Calculations with Stillinger-Weber in LAMMPS are made one candidate at a time to find which of 16 crystals of four elements has a Young's modulus of 63.3 GPa, within 2.0 GPa. Earlier calculations give the following values of volume per atom for the candidates.

| candidate | volume per atom (Å³) |
|---|---|
| Zn3Cd2HgS6 (Pm) | 22.21 |
| Zn2CdHg3Te6 (Cm) | 31.87 |
| ZnCd3HgS5 (Cm) | 23.81 |
| Cd3HgSe3S (R3m) | 27.05 |
| ZnCd3SeS3 (R3m) | 24.26 |
| ZnCdHgSe3 (C222_1) | 26.08 |
| ZnCd3Te3Se (Amm2) | 30.90 |
| Zn4HgTeSe4 (Imm2) | 24.96 |
| Zn6Te4SeS (C2) | 25.96 |
| ZnCd2Hg3Te6 (Cm) | 32.85 |
| Zn2Cd2HgTe5 (Cm) | 31.56 |
| CdHg2Se2S (Imm2) | 26.97 |
| CdHgTeS (Pmm2) | 29.07 |
| ZnHg3Te2S2 (Cm) | 27.59 |
| ZnHg3Se2S2 (Cm) | 25.23 |
| Zn2Cd3Se2S3 (R3m) | 24.02 |

Among crystals of four elements, those with a larger volume per atom have mostly had a lower Young's modulus in earlier results, and the search uses this as a guide. The first candidate is Zn4HgTeSe4, with a calculated Young's modulus of 72.3 GPa. With the result too high, the search turns to a larger volume per atom. CdHg2Se2S, with 26.97 Å³, gives 64.3 GPa. CdHg2Se2S meets the target with 64.3 GPa, after two runs.